The question here is at which biaxial strain in the (0001) plane the mean nearest-neighbour distance of SiC2 (P-3m1) reaches 1.6498 Å, within 0.0007 Å. I answered it with Tersoff calculations in LAMMPS 22 Jul 2025. Runs are possible only at the following settings: -1, -0.5, 0, +0.5 and +1 %.

At 0 %, the first run gives 1.6512 Å. So far the result is too high. Since stretching a crystal usually moves its atoms apart, the next setting should be -1 %. The run with -1 % gives 1.6450 Å. The target lies between the results at -1 % and 0 %. So the next run is at -0.5 %, between them. It gives 1.6476 Å. The target of 1.6498 Å cannot be met with the available settings. It lies between the results of the neighbours -0.5 % and 0 %. Both results are outside the tolerance. The nearest is 0 %, at 1.6512 Å. The target would be reached at about -0.19 % on a straight line between them.